Which of the crystals that contain platinum meets the Fermi velocity requirement

We search 9 crystals that contain platinum for a Fermi velocity of 8.485 ×10⁵ m/s within 0.300 ×10⁵ m/s, running LDA in VASP 6.6.1 on one candidate after another. Before these runs, PBEsol relaxes each crystal structure. The following table gives the mean atomic mass of every candidate.

```
candidate  structure  mean atomic mass (u)
Fe2NiPt         Pmm2                 91.37
ZnCdPt2       P4/mmm                141.99
FeCoNiPt        P2/m                 92.14
NaInPtPb       F-43m                135.02
ZnTlPt2       P4/mmm                164.98
ZnAgPt2       P4/mmm                140.85
LaZnPt2       P4/mmm                148.61
CoNiPt2         Pmmm                126.95
PtTeSe          P3m1                133.88
```

Earlier results show a trend within crystals that contain platinum. A higher mean atomic mass mostly comes with a higher Fermi velocity, which points to the next candidate. Starting with FeCoNiPt, we obtain 3.082 ×10⁵ m/s. The result falls short of the target. We move to a higher mean atomic mass and take NaInPtPb (135.02 u), which yields 8.651 ×10⁵ m/s. This crystal fits the target of 8.485 ×10⁵ m/s, and the search stops here.